This search covers 13 films that contain magnesium. The goal is a band gap of 1.2 eV within 0.2 eV, and we calculate candidates one at a time using LDA in SIESTA 5.4.2.

Earlier calculations give the mean nearest-neighbour distance of each candidate, listed below.

| candidate | crystal structure | film | mean nearest-neighbour distance (Å) |
|---|---|---|---|
| MgF2(100) | rutile | 13.9 Å | 1.9511 |
| Mg2Al3CdCu2(001) | – | 14 Å, Cd at the surface | 2.5400 |
| MgZnSeS(11-20) | P3m1 | 16.1 Å | 2.3798 |
| MgAl2Cu(001) | – | 14 Å, Al at the surface | 2.5142 |
| MgZnO2(001) | – | 12 Å, Zn at the surface | 2.0431 |
| MgZnPd2(101) | – | 9 Å, Mg at the surface | 2.5576 |
| MgSnCS(11-20) | R3m | 5.7 Å | 2.0817 |
| Mg2ZnCdO4(001) | – | 12 Å, Cd at the surface | 2.0912 |
| MgGeAs2(110) | I-42d | 4.2 Å | 2.3996 |
| Ca3Mg2Cl10(001) | – | 10 Å, Mg at the surface | 2.4910 |
| Mg2Al5Ni7(110) | – | 14 Å, Mg at the surface | 2.4180 |
| Mg2TiAl3Cu2(001) | – | 14 Å, Ti at the surface | 2.5260 |
| Mg3Ag3Au2(0001) | – | 10 Å, Mg at the surface | 2.8068 |

Among films that contain magnesium, a larger mean nearest-neighbour distance has mostly gone with a smaller band gap in earlier results. We use that to guide the choice.

We start with MgAl2Cu(001), which gives a band gap of 0.0 eV. Below the target. MgZnSeS(11-20) has a smaller mean nearest-neighbour distance, 2.3798 Å, and gives 2.4 eV. Drawing a straight line through the last two points, the target should sit at a mean nearest-neighbour distance near 2.4470 Å. The closest remaining candidate is Mg2Al5Ni7(110) at 2.4180 Å, which gives 0.0 eV. Too low a value calls for a smaller mean nearest-neighbour distance. The candidate MgGeAs2(110), with 2.3996 Å, is calculated next and gives 1.1 eV. That matches the target of 1.2 eV, and the search ends after four runs.